The search covers 12 crystals of space group P4/nmm. Target: a density of 2.1 g/cm³, within 0.4 g/cm³. Each run is one PBEsol calculation in the unnamed plane-wave code for one candidate.

Known in advance: the mean atomic mass of each candidate. Here it is:

```
candidate,mean atomic mass (u)
LiAlSi,20.7
TaNb,136.9
NaCdSi,54.5
ZrTiAg,82.3
TaVGe,101.5
YCuSeO,61.9
BaSrHfTiO6,54.7
Ag2AuPdSn2,126.1
TiNbN2,42.2
BaAgSeF,85.8
HfTaC2,95.9
AgPt,151.5
```

We use a trend from earlier results. In crystals of space group P4/nmm, the density is mostly higher when the mean atomic mass is higher. The search begins with BaAgSeF, which gives 6.6 g/cm³. This is too high. So the next crystal should have a lower mean atomic mass. We take TiNbN2, with mean atomic mass 42.2 u. It gives 7.0 g/cm³. TiNbN2 breaks the rule of thumb. Its result moved away from the target. Clearly mean atomic mass is not the only factor. We go on. Since the result is too high, we choose a crystal with a lower mean atomic mass. This is LiAlSi, at 20.7 u. Its result is 2.0 g/cm³. This is the crystal we wanted. It took three runs.